At which biaxial strain in the (001) plane does the effective hole mass of Si3GeO8 (C2) reach 2.201 mₑ, within 0.008 mₑ? I answer this with rev-vdW-DF2 calculations in CP2K. I took the structures from an earlier relaxation with r2SCAN. The workflow only runs at a fixed set of settings, so I can choose among -1, 0, +1 and +2 % and no other values.

The run at 0 % comes first and gives 2.265 mₑ. Since the result is too high and one point does not show the direction, I add a run at +2 %. It yields 2.185 mₑ.

The target is between what 0 % and +2 % gave, so I go to +1 % in between and get 2.226 mₑ. Between the neighbouring settings +1 % and +2 % the result passes 2.201 mₑ, but it lands within the tolerance at neither. The nearest result is 2.185 mₑ, at +2 %. A straight-line estimate places the target at about +1.6 %.